**Drude plasma energy of HfB2 (P6/mmm) as a function of pressure**

The aim is the pressure giving HfB2 (P6/mmm) a Drude plasma energy of 4.878 eV, within 0.005 eV, found by r2SCAN calculations in the unnamed plane-wave code. Values exist only at 0, 2.5, 5, 7.5 and 10 GPa, with no intermediate settings.

The first run, at 0 GPa, gives 4.828 eV.

With the first run at the end of the range already too low, the remaining candidates lie on one side. Of these, 2.5 GPa comes next and gives 4.856 eV.

A straight line through the last two runs reaches the target at about 4.5 GPa, and the nearest available setting, 5 GPa, gives 4.881 eV.

This is within the tolerance of the target, and the search ends.